We look for the biaxial strain in the (001) plane that brings the volume per atom of AlCo (CsCl type) to 11.368 Å³, to within 0.020 Å³, with r2SCAN calculations run in the unnamed code. No setting other than -1.6, -0.8, 0, +0.8 and +1.6 % can be run.

A first calculation at -0.8 % yields 11.139 Å³. The value so far is too low. Since stretching a crystal usually gives it more volume, the next setting is 0 %, which gives 11.248 Å³.

A linear estimate based on the last two runs gives about +0.88 %. The closest setting available is +0.8 %, with 11.367 Å³. That meets the target 11.368 Å³ within the tolerance. Search complete after three runs.